## The biaxial strain in the (0001) plane that gives CoAg (R-3m) a chosen volume per atom

Runs with EAM in LAMMPS search for the biaxial strain in the (0001) plane that brings the volume per atom of CoAg (R-3m) to 14.56 Å³, within 0.02 Å³. Runs are possible only at -0.8, 0, +0.8 and +1.6 %.

Starting at 0 % yields 14.30 Å³. So far the result is too low, and stretching a crystal usually gives it more volume. That points to +0.8 %, which gives 14.43 Å³. By a linear estimate, the target lies near +1.60 %. The next run uses the nearest setting, +1.6 %, and returns 14.56 Å³. Close enough to 14.56 Å³. The search stops after three runs.